Among 13 crystals that contain cadmium, a crystal is sought whose transverse speed of sound lies within 0.03 km/s of 2.24 km/s. The transverse speed of sound is obtained candidate by candidate from PET-OMAD-S calculations in UPET 0.3.1. The mean atomic mass of each candidate is already known and is listed in the following table.

| candidate | structure | mean atomic mass (u) |
|---|---|---|
| ZnAl4CdSe8 | C2 | 66 |
| SrCd2Si2 | I4/mmm | 74 |
| Mg2Cd3Ag3 | P-6m2 | 89 |
| ZnBeCdTe3 | Cc | 95 |
| Zn3CdSe4 | Cm | 78 |
| CsRbCd8As6 | P2/m | 98 |
| Mg2Cd6Se5S3 | R3m | 76 |
| Zn4CdS5 | I-4m2 | 53 |
| Cd3Sn3B2C2 | P-6m2 | 74 |
| Zn2Cd3HgTe6 | Cm | 120 |
| Zn2Cd2TeSe2S | P2 | 84 |
| CdHgTeSe | R3m | 130 |
| V2ZnCdO7 | C2/m | 36 |

For crystals that contain cadmium, a higher mean atomic mass has mostly been accompanied by a lower transverse speed of sound in earlier results. This relation is used to direct the search.

1. The first candidate is Mg2Cd3Ag3, whose transverse speed of sound comes out as 2.11 km/s.
2. Because the result is too low, a candidate with a lower mean atomic mass followed, namely Zn3CdSe4 with 78 u. The calculated value is 2.05 km/s.
3. Against expectation, the value for Zn3CdSe4 lies further from the target, so the mean atomic mass cannot account for everything. The search is continued nonetheless. Since the value falls short of the target, the next candidate was chosen with a lower mean atomic mass. This is ZnAl4CdSe8, at 66 u, and the result was 2.23 km/s.

As this agrees with the target of 2.24 km/s, the crystal in question is the one sought, found after three runs.